# Searching crystals of space group P3m1 for a crystal with the maximum zone-centre phonon frequency without LO shift I need

Among 16 crystals of space group P3m1, I looked for one with a maximum zone-centre phonon frequency without LO shift of 562 cm⁻¹ (within 20 cm⁻¹), calculating the candidates one after another with PBE in VASP.

For each candidate, the bulk modulus is known from previous calculations and is shown below.

\begin{tabular}{lr}
\hline
candidate & bulk modulus (GPa) \\
\hline
YAlO3 & 75 \\
Mg3Zn2CdSe6 & 48 \\
Zn6Te2Se3S & 52 \\
Al2Ga2PN3 & 140 \\
Si5Ge & 84 \\
Mg2Cd2TeS3 & 47 \\
Al3SbAs2 & 60 \\
Zn3HgTe2Se2 & 45 \\
Cd2SnSeS2 & 29 \\
ZnCd2SeS2 & 53 \\
Al4Bi2SbP & 48 \\
Zn4Te3Se & 46 \\
ScInN2 & 129 \\
K2Ge2SbP & 29 \\
CaTiSO2 & 112 \\
Ga2BSbP2 & 70 \\
\hline
\end{tabular}

Among crystals of space group P3m1, earlier results indicate that a higher bulk modulus usually goes with a higher maximum zone-centre phonon frequency without LO shift. That trend is used to guide the search.

Al3SbAs2 was calculated first and gives a maximum zone-centre phonon frequency without LO shift of 358 cm⁻¹. That is too low, so the next candidate should have a bulk modulus that is higher: CaTiSO2, with 112 GPa. It gives 622 cm⁻¹. As the result lies above the target, the search continues with YAlO3, where the bulk modulus is lower at 75 GPa, and obtains 755 cm⁻¹. The result for YAlO3 moved away from the target, against the rule of thumb, so the bulk modulus is evidently not all that matters. The search continues regardless. As the result lies above the target, the search continues with Ga2BSbP2, where the bulk modulus is lower at 70 GPa, and obtains 545 cm⁻¹. This crystal fits the requirement, so no further candidates need to be checked.